What we want is the biaxial strain in the (100) plane at which TlCu2Se2 (I4/mmm) has a mean nearest-neighbour distance of 2.624 Å, give or take 0.002 Å. To find it, we run PBEsol calculations in GPAW. The runs available to us cover -2.4, -1.2, 0, +1.2 and +2.4 %, and nothing in between.

We start at 0 % and get 2.621 Å. We are too low at this point. The physics helps here: stretching a crystal usually moves its atoms apart. So we move to +1.2 %, and that gives 2.625 Å. Close enough to 2.624 Å, and the search ends after two runs. To get exactly 2.624 Å, interpolation between the runs suggests about +0.90 %.